Picking a candidate from crystals of space group Cmmm that contain silicon with a given Fermi velocity

Out of 9 crystals of space group Cmmm that contain silicon, the goal is one with a Fermi velocity of 4.4 ×10⁵ m/s, within 0.1 ×10⁵ m/s. Candidates are calculated one after another with PBEsol in FLEUR. The crystal structures were relaxed beforehand with r2SCAN, not with the method used for these values. For each candidate the mean atomic mass is already available:

| candidate | mean atomic mass (u) |
|---|---|
| ZrSi | 59.7 |
| TaSi | 104.5 |
| NbSi | 60.5 |
| W2SiGe | 117.1 |
| TiSi | 38.0 |
| Ti2SiGe | 49.1 |
| Ta2SiGe | 115.7 |
| HfSi | 103.3 |
| Mo2SiGe | 73.2 |

Among crystals of space group Cmmm that contain silicon, a higher mean atomic mass has mostly gone together with a higher Fermi velocity in earlier results, and we can use that to pick candidates.

The calculation for Ta2SiGe, the first candidate, gives 7.5 ×10⁵ m/s. Too high. A lower mean atomic mass should help, so ZrSi is next, with a mean atomic mass of 59.7 u, and it gives 4.3 ×10⁵ m/s. So this crystal is the one, found after two runs.